This search looked for the biaxial strain in the (010) plane that brought the volume per atom of Si2Ge3SnN8 (Pm) to 12.50 Å³, with a tolerance of 0.02 Å³, using PBE in VASP 6.6.1. The set of settings at which runs could be made was restricted to -0.5, 0, +0.5 and +1 %.

A first calculation was made at 0 %. The result was 12.60 Å³.

Because stretching a crystal usually gives it more volume, a result that was too high indicated which side to search next. The workflow ran -0.5 % and obtained 12.50 Å³. This met the tolerance, and no further runs were needed. In total, two runs were made.